Target: a band gap of 1.49 eV (within 0.05 eV) among 10 crystals that contain aluminium. Candidates are calculated one at a time with r2SCAN using VASP. All crystal structures are those relaxed with PBEsol before the present runs.

Each candidate with its known mean atomic mass:

| candidate | structure | mean atomic mass (u) |
|---|---|---|
| Al3As2P | I-4m2 | 43.6 |
| AlAuO2 | P6_3/mmc | 64.0 |
| Al5Sb2P3 | I-4m2 | 47.1 |
| Al5InAs6 | P3m1 | 58.3 |
| ScAl2Sb3 | P-6m2 | 77.4 |
| KAlTe2 | I4/mcm | 80.3 |
| AlGa3Ag4Te4Se4 | C2 | 93.4 |
| AlSb | zinc blende | 74.4 |
| GaAl3As4 | Cm | 56.3 |
| ScAlInN3 | Imm2 | 38.1 |

Within crystals that contain aluminium, earlier data link a higher mean atomic mass with a smaller band gap in most cases. This guides the choice, and the rule is not applied beyond crystals that contain aluminium.

1. The first candidate is AlAuO2, with a band gap of 1.05 eV.
2. Below target, so a lower mean atomic mass is needed. GaAl3As4, at 56.3 u, gives 1.78 eV.
3. Linear estimate: a mean atomic mass of about 59.4 u. The nearest remaining candidate, Al5InAs6 (58.3 u), gives 1.48 eV.

With this result the crystal meets the target of 1.49 eV, after three runs in all.